# Searching crystals that contain sulfur for a target density

We search 9 crystals that contain sulfur for a density of 4.79 g/cm³ within 0.06 g/cm³, running MACE-MPA-0+D3(BJ) in MACE 0.3.16 for one candidate after another.

The mean atomic mass is available for each candidate beforehand:

```
candidate,structure,mean atomic mass (u)
In8Se5S3,Cm,88.10
TiS5,Cmcm,34.69
MgZn2CdS4,Pm,49.46
InAgS2,I-42d,71.70
InS,Pnnm,73.44
In2S3,I4_1/amd,65.16
W2Mo2SeS7,Cm,71.91
Zr2HfTiS8,C222,55.44
BeSnS2,Cm,47.96
```

For crystals that contain sulfur, earlier results link a higher mean atomic mass to a higher density in most cases. This trend guides which candidate is tried next.

The search begins with MgZn2CdS4, whose density is 3.82 g/cm³. The value falls short. In2S3, with a higher mean atomic mass of 65.16 u, is tried next and gives 4.58 g/cm³. A linear estimate from the last two results points to a mean atomic mass near 69.50 u. The closest remaining candidate is InAgS2, at 71.70 u, with a result of 4.89 g/cm³. The search was aimed at 4.79 g/cm³ and is now closed without a result. Going by the results and the rule used to pick candidates, the mean atomic mass should lie between 65.16 u and 71.70 u. No untried candidate sits in that interval. The best approach came from InAgS2, with 4.89 g/cm³.